Using VASP 6.6.1 with PBE, we search for the biaxial strain in the (100) plane at which the volume per atom of AlCu2Ag2 (Immm) equals 15.301 Å³ within 0.030 Å³. The set of available settings is limited to -2.4, -1.2, 0, +1.2 and +2.4 %.

At 0 %, the first calculation gives 14.967 Å³. Our value is too low. It is known that stretching a crystal usually gives it more volume, so the search continues with +2.4 %. This gives 15.319 Å³.

The target of 15.301 Å³ is met within the tolerance, and the search ends here. An interpolation between the runs suggests that the value would be exactly 15.301 Å³ at roughly +2.28 %.